The question is which pressure gives ZnSnO2 (P4mm) a band gap of 1.25 eV, with a tolerance of 0.04 eV. PBE calculations in PySCF 2.15.1 settle it. The structures used here had earlier been relaxed with rev-vdW-DF2. Runs are restricted to 0, 2, 4 and 6 GPa, and the search is confined to these settings.

The first run, at 0 GPa, gives 1.54 eV.

The first run used the setting at one end of the range, and its result was too high. Only settings on one side remain, so the next run used 4 GPa, which gave 0.93 eV.

Drawing a straight line through the last two results puts the target near 1.9 GPa. The run at 2 GPa, the nearest setting, gives 1.23 eV.

This is within the tolerance. The search is complete after three runs.